### Which pressure gives SrPbAsI (Pmm2) the wanted lattice parameter b

At which pressure does the lattice parameter b of SrPbAsI (Pmm2) reach 4.894 Å, within 0.020 Å? We answer this with LDA calculations in GPAW. For this question, the workflow performs runs at 0, 0.5, 1, 1.5 and 2 GPa and at no intermediate setting.

The search begins at 0 GPa, with a result of 5.068 Å. Because pressure usually shortens the lattice parameters, a result that is too high points to 0.5 GPa as the next setting. That run gives 5.034 Å. The last two runs, joined by a straight line, point to roughly 2.56 GPa. At 2 GPa, the nearest available setting, the result is 4.851 Å. A straight line through the last two runs reaches the target at about 1.65 GPa. The nearest available setting is 1.5 GPa, which gives 4.932 Å. Between 1.5 GPa and 2 GPa there is no further setting, and the target of 4.894 Å sits between their results. Neither is within the tolerance. The search reports 1.5 GPa as the closest, at 4.932 Å, and estimates by a straight line that the target lies near 1.73 GPa.